## Screening crystals of space group P1 by shear modulus

Here is the search for a shear modulus of 17.3 GPa, within 2.0 GPa, among 13 crystals of space group P1. Each candidate was calculated in turn with SevenNet-l3i5 in SevenNet 0.13.0. The table below collects the volume per atom of the candidates from earlier calculations.

| candidate | volume per atom (Å³) |
|---|---|
| Ga2CuAgTe2SeS | 26.0 |
| Al2GaInSbN3 | 16.3 |
| ZrTiSi2N4O2 | 14.9 |
| Na4Mg2SeS3 | 26.1 |
| Sc2TaNbO8 | 11.4 |
| AlInAg2O4 | 13.3 |
| Mg4Si2GeSnO12 | 12.3 |
| Ca4Zr4S11O | 21.8 |
| AlGaIn4As4P2 | 26.5 |
| Li4AlGa3O8 | 11.0 |
| AlGa2In2Sb5 | 32.4 |
| NaLi3B4O8 | 10.9 |
| ZrHfTi2N4O2 | 11.8 |

For crystals of space group P1, previous results suggest that the volume per atom and the shear modulus mostly move in opposite directions. Candidates with a larger volume per atom should therefore have a lower shear modulus, and I chose on that basis.

Ca4Zr4S11O came first and gave 30.6 GPa. That is too high, so the next candidate needed a larger volume per atom: AlGaIn4As4P2, with 26.5 Å³. It gave 29.7 GPa. Since the result was too high, I moved to a crystal with a larger volume per atom, AlGa2In2Sb5 (32.4 Å³), and got 15.8 GPa. That puts it within the tolerance, so I stopped the search with this crystal.